## Search among crystals that contain gallium for a target density

This search runs through 9 crystals that contain gallium one at a time, calculating the density with LDA in the unnamed plane-wave code, until one gives 5.367 g/cm³ within 0.050 g/cm³. For each candidate, the mean atomic mass is known in advance. The table lists it.

```
candidate	mean atomic mass (u)
GaCuTeSe (I2_12_12_1)	85
GaIn3Te4 (I-42m)	116
ScAlGa2Se6 (R3)	69
Al2GaInN4 (I-4)	37
Ga2In2Sb3F3 (R3)	79
Y2ScGaN4 (R-3m)	44
AgGaS2 (R3m)	60
GaBiTeSe2 (R3m)	113
GaInSb2 (P3m1)	107
```

The search is guided by earlier results for crystals that contain gallium, in which a higher mean atomic mass mostly came with a higher density.

The first candidate is GaBiTeSe2. Its density comes out as 7.480 g/cm³.

The result exceeds the target. Next comes Al2GaInN4, whose mean atomic mass is lower at 37 u. Result: 5.323 g/cm³.

This matches 5.367 g/cm³ within the tolerance. The search ends here.